I want to find, among 10 crystals of space group P-4m2 that contain oxygen, one with an elastic constant C11 of 163.0 GPa within 2.0 GPa. Each candidate is calculated separately with SevenNet-l3i5 in SevenNet. Earlier calculations give the volume per atom of each candidate, as listed below.

<table>
<tr><th>candidate</th><th>volume per atom (Å³)</th></tr>
<tr><td>La2O3</td><td>18.80</td></tr>
<tr><td>Y2O3</td><td>16.05</td></tr>
<tr><td>CdCuO2</td><td>12.27</td></tr>
<tr><td>CaZn5O6</td><td>13.19</td></tr>
<tr><td>Zn5CuO6</td><td>12.30</td></tr>
<tr><td>Lu2O3</td><td>14.72</td></tr>
<tr><td>TiNbO4</td><td>10.60</td></tr>
<tr><td>Gd2O3</td><td>16.64</td></tr>
<tr><td>Rb3K3Au2O2</td><td>32.76</td></tr>
<tr><td>ZnCuO2</td><td>12.11</td></tr>
</table>

In earlier results for crystals of space group P-4m2 that contain oxygen, the elastic constant C11 is mostly lower when the volume per atom is larger. This tells me which candidate to try.

My first choice is TiNbO4, which gives 274.9 GPa.

To bring the value down I need a larger volume per atom, so I calculate La2O3 (18.80 Å³) and find 163.2 GPa.

This crystal is the answer, and I need no further candidates.